Calculations with SevenNet-0, run in SevenNet 0.13.0, are used here to find which of 11 crystals of space group R-3m that contain oxygen has a shear modulus of 4.4 GPa, within a tolerance of 1.0 GPa, testing one candidate at a time.

Earlier calculations already provide the formation energy of each candidate, as listed below.

| candidate | formation energy (eV/atom) |
|---|---|
| MgGeO2 | -1.573 |
| KSbO2 | -1.272 |
| ZnCdO2 | -1.159 |
| InAg3O2 | -0.248 |
| Zn2AlIn3O8 | -1.775 |
| KAsO2 | -1.046 |
| Sn4Bi3SbO14 | -1.496 |
| KBiO2 | -1.356 |
| NaBiO2 | -1.345 |
| AlAuO2 | -1.913 |
| Zn2AlGa3O8 | -2.015 |

Among crystals of space group R-3m that contain oxygen, a higher formation energy has mostly gone together with a lower shear modulus in earlier results, and the search makes use of this. The first candidate is Zn2AlIn3O8, whose shear modulus comes out at 55.6 GPa. The last result lies above the target, which calls for a higher formation energy. The candidate InAg3O2, at -0.248 eV/atom, yields 4.4 GPa. InAg3O2 meets the target with 4.4 GPa, after two runs.